### Finding the thickness of a film with (110) faces that gives MgO (rock salt) a set electron affinity

We calculate the electron affinity of MgO (rock salt) with LDA in Quantum ESPRESSO at several values of the thickness of a film with (110) faces until it equals 3.113 eV within 0.009 eV. Structures: relaxed with PBE before these calculations. Runs are possible only at 6, 7.5, 9 and 10.5 Å.

The first run, at 9 Å, gives 3.004 eV. Too low, so a probe at 6 Å follows and gives 3.142 eV. Between 6 Å and 9 Å the target is crossed. At 7.5 Å: 3.108 eV. This is within the tolerance of the target, so the search ends.